At what biaxial strain in the (001) plane does the volume per atom of W3Si5Ge (Imm2) reach 13.60 Å³, to within 0.04 Å³? We answer this with calculations using PBE in VASP 6.6.1. The runs are restricted to -1.6, -0.8, 0, +0.8 and +1.6 %, and no other settings can be used.

Starting at 0 %, we obtain 13.97 Å³. The current value is too high, and stretching a crystal usually gives it more volume. This points towards -1.6 %, where the result is 13.61 Å³. That is within the tolerance, so the search finishes after two runs.